### Finding a crystal with a chosen shear modulus among crystals that contain nickel

The aim is to find which of 13 crystals that contain nickel has a shear modulus of 32.86 GPa, within 1.00 GPa. The shear modulus is calculated for one candidate at a time with SevenNet-0 in SevenNet.

Values of volume per atom from earlier calculations are collected for all candidates in the following table.

| candidate | structure | volume per atom (Å³) |
|---|---|---|
| CaNi4Si2Pb | P-6m2 | 16.380 |
| LaNiHgSi | Cmmm | 20.953 |
| Hf2CoNi3Si4 | C222 | 13.564 |
| Ni3Sn3Bi | Cm | 19.005 |
| Nb3Ni | Pm-3n | 16.642 |
| MnCoNi5Pt | Pmmm | 11.663 |
| NiAg2Sn | Pm | 17.523 |
| NiS | rock salt | 13.311 |
| NiPdGe2 | P2_1/c | 15.134 |
| Ni4Pt2Si5Ge | Pm | 13.079 |
| CoNiAsP | P3m1 | 13.046 |
| Fe2Ni5Pd | Pmmm | 11.615 |
| Al2NiRh | P4/mmm | 12.950 |

The choice was guided by earlier results for crystals that contain nickel, among which those with a larger volume per atom mostly have a lower shear modulus.

1. The first calculation, for CoNiAsP, gives 26.67 GPa.
2. The value lies below the target. The next candidate, MnCoNi5Pt, has a smaller volume per atom of 11.663 Å³ and gives 57.73 GPa.
3. A straight line through the last two results puts the target at a volume per atom of about 12.770 Å³. Of the remaining candidates, Al2NiRh comes nearest (12.950 Å³), and it gives 34.47 GPa.

To reach the target of 32.86 GPa, the search rule and the values obtained so far call for a volume per atom in the range 12.950 Å³ to 13.046 Å³. The untried candidates all lie outside this range, and for this reason no further runs were made. The best result remains that of Al2NiRh, 34.47 GPa.